Calculations with PBEsol, performed in GPAW with local orbitals, are used to determine the biaxial strain in the (001) plane at which the band gap of Ge2CSO (Cc) equals 1.387 eV to within 0.010 eV. Structural relaxation was carried out beforehand with a different method, PBE. Calculations are available only at the following settings: -1.5, -0.75, 0, +0.75 and +1.5 %.

The first run, at 0 %, gives 1.530 eV. The value is too high. Since one run alone does not indicate the direction, a further calculation is performed at -0.75 %. It yields 1.587 eV. A linear estimate from the two latest runs gives approximately +1.88 %. The nearest available setting is +1.5 %, where the result is 1.383 eV. This is within the tolerance around the target, and no further runs are needed. The search required three runs in total.